### Crystals that contain chlorine: selection by effective electron mass

Which of 16 crystals that contain chlorine has an effective electron mass of 2.306 mₑ, within 0.060 mₑ? To answer this, the effective electron mass is calculated for one candidate at a time with PBEsol in VASP.

For each candidate, the band gap is known from earlier calculations and is given here.

```
candidate,band gap (eV)
Cs4ZrGeCl12 (R-3m),2.6
NaAsNCl (R3m),1.1
Cs4HfGeCl12 (R-3m),2.6
NaInCl4 (R-3m),1.7
AlCl3 (ReO3 type),0.7
Ca4CCl4 (I4/mmm),0.7
CsClO3 (Pnma),5.6
Rb2Au2ICl5 (P1),0.4
Cs3RbIBrCl2 (P4/mmm),4.1
Ag4Cl3F (P4/mmm),0.5
SnBrCl (Cmmm),1.4
CsInCl2 (Cmcm),1.4
Cs2ReCl6 (Fm-3m),0.9
Li5Cl2F3 (R-3m),4.6
Cs2SnBr3Cl3 (R-3m),1.7
Na3ZnCl5 (I4/mcm),3.6
```

For crystals that contain chlorine, earlier results indicate that the effective electron mass is mostly larger where the band gap is larger. This trend guides the choice.

1. The first candidate is Ca4CCl4, with a calculated effective electron mass of 0.370 mₑ.
2. This is too low, so a crystal with a larger band gap comes next: CsClO3, whose band gap is 5.6 eV. It gives 2.313 mₑ.

With this value inside the tolerance, the search is complete after two runs.